Finding a crystal of the required electron affinity among films that contain arsenic

This search goes through 10 films that contain arsenic one at a time, calculating the electron affinity with PBE+D4 in VASP, until one reaches 4.191 eV within 0.020 eV. The crystal structures had been relaxed beforehand with PBEsol. Earlier calculations give the following values of band gap for the candidates.

<table>
<tr><th>candidate</th><th>crystal structure</th><th>film</th><th>band gap (eV)</th></tr>
<tr><td>GaIn2SbAs2(11-20)</td><td>P3m1</td><td>4.3 Å</td><td>1.370</td></tr>
<tr><td>GaAs(11-20)</td><td>wurtzite</td><td>8.0 Å</td><td>1.396</td></tr>
<tr><td>GaInAsP(11-20)</td><td>P3m1</td><td>4.1 Å</td><td>1.744</td></tr>
<tr><td>In2AsN(110)</td><td>–</td><td>9 Å, N at the surface</td><td>0.164</td></tr>
<tr><td>In3Sb2As(010)</td><td>Imm2</td><td>13.5 Å</td><td>0.364</td></tr>
<tr><td>AlBBiAs(11-20)</td><td>R3m</td><td>3.9 Å</td><td>1.069</td></tr>
<tr><td>In2AsP(11-20)</td><td>R3m</td><td>10.6 Å</td><td>0.914</td></tr>
<tr><td>In2SbAs(110)</td><td>–</td><td>9 Å, Sb at the surface</td><td>0.643</td></tr>
<tr><td>Ga3Sb2As(100)</td><td>I-4m2</td><td>8.4 Å</td><td>0.445</td></tr>
<tr><td>LiInAsCl(11-20)</td><td>R3m</td><td>6.3 Å</td><td>1.082</td></tr>
</table>

The choice is steered by earlier results for films that contain arsenic, in which band gap and electron affinity mostly move in opposite directions, a larger band gap going with a smaller electron affinity.

Starting with LiInAsCl(11-20): 3.933 eV. That is too low, so a crystal with a smaller band gap is next: In2SbAs(110), whose band gap is 0.643 eV. It gives 3.782 eV. The rule of thumb fails for In2SbAs(110), whose result is further off than before. So more than band gap is at work here. Carrying on. Since that is too low, In2AsN(110) is run next for its smaller band gap (0.164 eV). It gives 4.617 eV. Linear estimate from the last two results: a band gap of about 0.408 eV. The closest remaining candidate is Ga3Sb2As(100), at 0.445 eV, which gives 4.077 eV. On a straight line through the last two results, the target would lie at a band gap of roughly 0.386 eV. Among the remaining candidates In3Sb2As(010) comes closest, with 0.364 eV. It gives 4.190 eV. This crystal is the one sought, and the search ends.